# Which biaxial strain in the (110) plane gives W (bcc) the density I want

To find the biaxial strain in the (110) plane at which the density of W (bcc) comes to 18.52 g/cm³, give or take 0.02 g/cm³, I did a series of revPBE runs in SIESTA 5.4.2. The only settings available for runs are 0, +0.75, +1.5 and +2.25 %.

I started at +1.5 %, which gives 18.36 g/cm³. The result so far is too low. Since stretching a crystal usually lowers its density, I moved to 0 %, which gives 18.66 g/cm³. From a linear estimate over the last two runs, the target should be near +0.70 %. The nearest setting I can use is +0.75 %: 18.52 g/cm³. That is within the tolerance, so the search ends here.